To find where the elastic constant C11 of ScB2 (P6/mmm) comes to 576.9 GPa, within 6.0 GPa, we vary the pressure and calculate each setting with PBEsol in VASP 6.6.1. Only the settings 0, 5, 10, 15 and 20 GPa are available for calculation.

We start at 5 GPa and obtain 544.8 GPa.
We are below the target but cannot yet tell which way to move, so the next run uses 15 GPa and returns 605.9 GPa.
A linear estimate places the target around 10.3 GPa. We take the nearest setting, 10 GPa, and obtain 575.9 GPa.
That meets the target of 576.9 GPa within the tolerance, so no further runs are needed.

For reference, the table gathers all of these runs in the order they happened.

| pressure (GPa) | C11 (GPa) |
|---|---|
| 5 | 544.8 |
| 15 | 605.9 |
| 10 | 575.9 |